# Elastic constant C12 among crystals that contain lithium

Target: elastic constant C12 of 128.8 GPa, tolerance 2.0 GPa, among 9 crystals that contain lithium. Elastic constant C12 is computed per candidate, using rigid-ion Morse in LAMMPS.

Volume per atom of the candidates, from earlier calculations:

| candidate | structure | volume per atom (Å³) |
|---|---|---|
| LiScO2 | P4_12_12 | 13.5 |
| Sr2Li2Mg2O5 | P-3m1 | 11.7 |
| Li8SnO6 | P6_3cm | 10.1 |
| LiAlSn2O6 | R3 | 10.6 |
| BaLi2O2 | I4_1/amd | 16.3 |
| Li2ZrSiO5 | P4/nmm | 10.9 |
| Li8GeO6 | R-3 | 8.3 |
| CaLi2SiO4 | P3_121 | 11.1 |
| LiAlO2 | P4_12_12 | 10.0 |

For crystals that contain lithium, a larger volume per atom has mostly gone with a lower elastic constant C12 in earlier results. That trend steers the selection.

1. Li8SnO6 is run first and gives 100.7 GPa.
2. Result too low. Next candidate Li8GeO6, volume per atom 8.3 Å³, smaller than before. Result 130.0 GPa.

Target met. This crystal ends the search after two runs.